Choosing the biaxial strain in the (001) plane for a set minimum direct gap in La3Si2N3O4 (Immm)

Wanted is the biaxial strain in the (001) plane at which the minimum direct gap of La3Si2N3O4 (Immm) comes to 1.63 eV, give or take 0.01 eV. The answer comes from calculations with PBE in Quantum ESPRESSO. Results can be obtained at 0, +0.75, +1.5 and +2.25 % only.

A first calculation at 0 % yields 1.49 eV.

The first run used a setting at one end of the range. Its value was too low. Only settings on one side remain. The next run uses +1.5 %. It gives 1.62 eV. This meets the target of 1.63 eV. The search took two runs.